Which of 12 crystals of space group R-3m has a density of 10.4 g/cm³, within 0.5 g/cm³? We calculate the density for one candidate at a time with MS-B86bl in VASP. For guidance, the table below gives the known mean atomic mass of every candidate.

```
candidate    mean atomic mass (u)
Bi2Te3                      160.2
GdMg2Pt9                    163.5
Nb2AlN                       56.7
NiAu                        127.8
Hf2AlN                       99.5
CdCN2                        38.1
AuPt                        196.0
Zr2AlN                       55.9
AgAu                        152.4
Ti2AlN                       34.2
GeBi2Te2Se2                 129.1
ZnCN2                        26.4
```

Earlier work on crystals of space group R-3m suggests a helpful rule for them: where the mean atomic mass is higher, the density is mostly higher as well. This guides the choice.

Starting with NiAu, the calculation gives 14.9 g/cm³. That is too high, so we turn to a crystal with a lower mean atomic mass: Hf2AlN, whose mean atomic mass is 99.5 u. It gives 10.5 g/cm³. That makes it the crystal the search was after, and it ends after two runs.